Finding the strain along [100] under uniaxial stress that gives Al2Ga3As5 (I-4m2) a chosen volume per atom

Using r2SCAN in VASP, we look for the strain along [100] under uniaxial stress that brings the volume per atom of Al2Ga3As5 (I-4m2) to 22.975 Å³, within 0.030 Å³. Calculations are available at -1.5, 0, +1.5 and +3 % and at no other settings.

As a starting point, we take 0 %. The result is 22.800 Å³.

To correct a value that is too low, we use the fact that stretching a crystal usually gives it more volume. This leads to +3 %, and the run gives 23.160 Å³.

The last two runs define a straight line, which crosses the target at about +1.5 %. At +1.5 %, the nearest available setting, the result is 22.982 Å³.

With this result close enough to 22.975 Å³, the search ends after three runs.